The question here is at which pressure the band gap of Li2CN2 (I4/mmm) reaches 3.808 eV, within 0.008 eV. It is answered with PBEsol calculations in Quantum ESPRESSO 7.5. Calculations for this entry are available only at 0, 3, 6 and 9 GPa.

At 0 GPa, the starting point, the calculation yields 3.646 eV. The opening run sat at the end of the available range and fell short of the target. Only one direction is left to try, so 3 GPa follows, with a result of 3.703 eV. A straight line through the last two runs reaches the target at about 8.5 GPa. The nearest available setting is 9 GPa, which gives 3.811 eV. This result lies within the tolerance, and the search ends.

The table that follows lists each of these runs in turn, in the order they were made.

| pressure (GPa) | band gap (eV) |
|---|---|
| 0 | 3.646 |
| 3 | 3.703 |
| 9 | 3.811 |